Target: an in-plane stress of 8.66 GPa for TiNbN2 (P4/mmm), within 1.00 GPa. To get there, the biaxial strain in the (100) plane is changed and each run is calculated in CP2K 2026.2 with rev-vdW-DF2. Calculations are limited to -2, -1, +1 and +2 %.

Run 1, at +1 %, yields 5.66 GPa. Current value too low. As more stretching needs more tensile stress, +2 % is the setting to try now. It gives 10.92 GPa. Between +1 % and +2 % the result passes 8.66 GPa, yet both miss the tolerance. There is no setting in between. Best available: +2 %, giving 10.92 GPa. By a straight line between the two, the target would be reached at roughly +1.6 %.